The task is to find the biaxial strain in the (110) plane at which AlP (zinc blende) has a strain normal to the plane of 0.7 %, within 0.1 %. The runs use PBEsol in Quantum ESPRESSO. The setting must be one of -1, -0.5, +0.5 and +1 %, as no other runs are possible.

Starting at -0.5 %, the result is 0.3 %. So far the result is too low, and a crystal that is stretched in a plane usually gets thinner across it. This points to -1 % as the next setting. It gives 0.7 %. That result is close enough to the target of 0.7 %, and the search stops after two runs.